The goal is a density of states near the Fermi level of 0.79 states/eV per atom, with a tolerance of 0.02 states/eV per atom. We go through 14 crystals that contain lanthanum one at a time and calculate the density of states near the Fermi level with SCAN in VASP. All calculations use structures relaxed beforehand with PBE. The mean atomic mass of each candidate is already known and appears in the table below.

<table>
<tr><th>candidate</th><th>structure</th><th>mean atomic mass (u)</th></tr>
<tr><td>La2ZnAu</td><td>P4/mmm</td><td>135.04</td></tr>
<tr><td>KLaRu2O6</td><td>P4/mmm</td><td>47.61</td></tr>
<tr><td>LiLaRu2O6</td><td>P4/mmm</td><td>44.40</td></tr>
<tr><td>La2ZnRh</td><td>P4/mmm</td><td>111.53</td></tr>
<tr><td>LaTi2BiO6</td><td>R32</td><td>53.96</td></tr>
<tr><td>LaTe</td><td>NiAs type</td><td>133.25</td></tr>
<tr><td>La2ZnPt</td><td>P4/mmm</td><td>134.57</td></tr>
<tr><td>KLaNb2O6</td><td>P4/mmm</td><td>45.98</td></tr>
<tr><td>LaYTi2O6</td><td>Pm</td><td>41.95</td></tr>
<tr><td>La2ZnPd</td><td>P4/mmm</td><td>112.41</td></tr>
<tr><td>LaFeTe3</td><td>cubic perovskite</td><td>115.51</td></tr>
<tr><td>LaFeS3</td><td>cubic perovskite</td><td>58.19</td></tr>
<tr><td>LaTiAl2O6</td><td>P-3m1</td><td>33.67</td></tr>
<tr><td>LaMoN3</td><td>P4mm</td><td>55.38</td></tr>
</table>

Earlier results for crystals that contain lanthanum show that those with a higher mean atomic mass mostly have a higher density of states near the Fermi level. This guides the choice of the next candidate.

1. The search begins with LaTi2BiO6. Its density of states near the Fermi level comes out at 0.43 states/eV per atom.
2. This is too low, so the next candidate has a higher mean atomic mass: La2ZnRh, at 111.53 u. It gives 0.73 states/eV per atom.
3. Joining the last two results by a straight line gives a mean atomic mass of roughly 123.04 u. We take LaFeTe3 (115.51 u), the nearest candidate left, and obtain 1.20 states/eV per atom.
4. To bring the result down toward the target, we choose a lower mean atomic mass: La2ZnPd with 112.41 u, giving 0.79 states/eV per atom.

This meets the target of 0.79 states/eV per atom, and the search stops after four runs.